Which of 11 crystals that contain magnesium reaches a minimum direct gap of 5.7 eV, within 0.1 eV? We answer by computing candidates in turn with G0W0@PBE in VASP. Before computing these properties, we relaxed each structure with PBEsol.

The table below lists the known mean atomic mass of each candidate.

| candidate | mean atomic mass (u) |
|---|---|
| MgZn2O3 (P3m1) | 33.84 |
| MgZnO2 (I-42d) | 30.42 |
| MgTiO3 (P4mm) | 24.03 |
| Mg3TeSeS (P3m1) | 51.92 |
| SrMg2Sb2 (P-3m1) | 75.95 |
| MgZnCd2S4 (P3m1) | 55.34 |
| YMgGaSnN4 (Pm) | 44.71 |
| MgScGaC2 (P-4m2) | 32.60 |
| MgO (Pm-3n) | 20.15 |
| MgZnCdSe3 (P3m1) | 73.17 |
| CaMgCl4 (P4/mmm) | 34.36 |

In earlier results for crystals that contain magnesium, a higher mean atomic mass usually accompanies a smaller minimum direct gap. Candidates are chosen with this in mind. Our first candidate, SrMg2Sb2, yields 2.2 eV. The result is too low. We therefore pick a crystal with a lower mean atomic mass: CaMgCl4, at 34.36 u. It gives 5.7 eV. It matches 5.7 eV within the tolerance. The search ends after two runs.